Selecting a crystal with a prescribed minimum direct gap from crystals with the rock-salt structure

To find a minimum direct gap of 4.00 eV within 0.20 eV among 9 crystals with the rock-salt structure, the candidates are calculated one by one with WC in FLEUR. Structural relaxation preceded these calculations and was performed with r2SCAN. The table below lists each candidate together with its mean atomic mass, which is known beforehand.

\begin{tabular}{lr}
\hline
candidate & mean atomic mass (u) \\
\hline
CaO & 28.04 \\
NaF & 20.99 \\
SrTe & 107.61 \\
PbS & 119.63 \\
AlN & 20.49 \\
MgO & 20.15 \\
GaN & 41.87 \\
BN & 12.41 \\
PbSe & 143.09 \\
\hline
\end{tabular}

Among crystals with the rock-salt structure, a higher mean atomic mass mostly goes with a smaller value of minimum direct gap, according to earlier results. The search makes use of this.

The first candidate is PbSe, with a minimum direct gap of 0.27 eV.

The result lies below the target. The search therefore moves to GaN, whose mean atomic mass is lower at 41.87 u, and obtains 2.75 eV.

This result is too low, so the next candidate has a lower mean atomic mass: BN, with 12.41 u. It gives 5.85 eV.

From a linear estimate, the target corresponds to a mean atomic mass of about 29.99 u. The search continues with CaO, whose mean atomic mass of 28.04 u is nearest, and obtains 3.94 eV.

This crystal fulfils the condition, which concludes the search.